The task is to find which of 12 crystals of space group P3m1 has an elastic constant C12 of 82.2 GPa, within 3.0 GPa. The elastic constant C12 is calculated for one candidate at a time with PBE in VASP 6.6.1.

Earlier calculations give the mean nearest-neighbour distance of each candidate, listed below.

```
candidate   mean nearest-neighbour distance (Å)
In3AsP2                                   2.595
LiCuCl2                                   2.356
Be3HgSeS3                                 2.186
BeCd2Te2Se                                2.552
TaSi3C4                                   1.929
YAlIn2N4                                  2.085
CsAu3AsCl                                 2.665
SiSnP2                                    2.354
CaZnCdS3                                  2.487
ScCuTe2                                   2.670
MgZn2HgO4                                 2.021
GaIn2Sb2As                                2.696
```

Among crystals of space group P3m1, a larger mean nearest-neighbour distance mostly goes with a lower elastic constant C12, according to earlier results. This guides the choice of candidates. Calculation of In3AsP2 comes first and gives 36.5 GPa. To raise the result, the search moves to a smaller mean nearest-neighbour distance, choosing Be3HgSeS3 (2.186 Å). Its result is 43.2 GPa. Since the value is below the target, a crystal with a smaller mean nearest-neighbour distance is chosen next. This is TaSi3C4, at 1.929 Å, and it gives 105.7 GPa. Linear estimate from the last two results: a mean nearest-neighbour distance of about 2.026 Å. Nearest candidate left: MgZn2HgO4, with 2.021 Å, giving 83.0 GPa. This crystal meets the target of 82.2 GPa, found after four runs.